Which of the crystals of three elements has the wanted maximum zone-centre phonon frequency without LO shift

The question was which of 11 crystals of three elements reaches a maximum zone-centre phonon frequency without LO shift of 508 cm⁻¹ within 30 cm⁻¹, and we answered it by calculating one candidate at a time with PBE+D3(BJ) in VASP.

Earlier calculations provide the mean nearest-neighbour distance for the candidates, as summarised in the table.

```
candidate  structure  mean nearest-neighbour distance (Å)
BiIO          P4/nmm                               2.6917
NaH2N       P4_2/ncm                               1.3880
SiPbN2          P3m1                               1.8867
Mg2PCl           R3m                               2.4510
SnPbBr6           R3                               2.6966
YTeCl         P6_3mc                               2.8531
MoTeSe           R3m                               2.5964
Zn2AsBr         P3m1                               2.4366
Ca2I3Br         P3m1                               3.0505
GdBrO         P4/nmm                               2.5714
Mg2TeS          P3m1                               2.5212
```

In earlier results for crystals of three elements, the maximum zone-centre phonon frequency without LO shift was mostly lower where the mean nearest-neighbour distance was larger. The search uses this as a guide.

A first calculation for YTeCl yields a maximum zone-centre phonon frequency without LO shift of 227 cm⁻¹.

Since the result is too low, we chose SnPbBr6, whose mean nearest-neighbour distance is smaller at 2.6966 Å, and obtained 196 cm⁻¹.

The result for SnPbBr6 moved away from the target, against the rule of thumb, so the mean nearest-neighbour distance is clearly not all that counts. We continued the search nonetheless. Since the result is too low, we chose GdBrO, whose mean nearest-neighbour distance is smaller at 2.5714 Å, and obtained 498 cm⁻¹.

This is within the tolerance, so the crystal sought has been found after three runs.